Here the question was which of 13 crystals that contain tantalum reaches a volume per atom of 21.31 Å³, to within 0.40 Å³. The candidates were done one after another with PBE in VASP 6.6.1. For each candidate, the mean atomic mass is already known, as listed below.

```
candidate             mean atomic mass (u)
TiTaSi4 (F222)                          57
Li3Ta2O (P-3m1)                         66
TaSi3 (Pm-3n)                           66
TaAlO4 (Cmmm)                           45
TaNiN2 (R-3m)                           67
Ta2Ag (antifluorite)                   157
TaCl3F (R3m)                            61
TiTa3N4 (Pm-3m)                         81
Ta2Mo (Immm)                           153
Ti3Ta5 (P4/mmm)                        131
TiTa3 (Cu3Au type)                     148
Ta4TeI (F-43m)                         163
BaTa2 (fluorite)                       166
```

The choice is guided by earlier results for crystals that contain tantalum: in those, a higher mean atomic mass mostly came with a larger volume per atom. Starting with TiTaSi4, the calculated volume per atom is 14.40 Å³. That is too low, so the next candidate should have a higher mean atomic mass: TiTa3, with a mean atomic mass of 148 u. It gives 18.36 Å³. The value is too low. Going to a higher mean atomic mass leads to Ta4TeI at 163 u, which gives 21.55 Å³. That is close enough to 21.31 Å³, so the search stops with this crystal.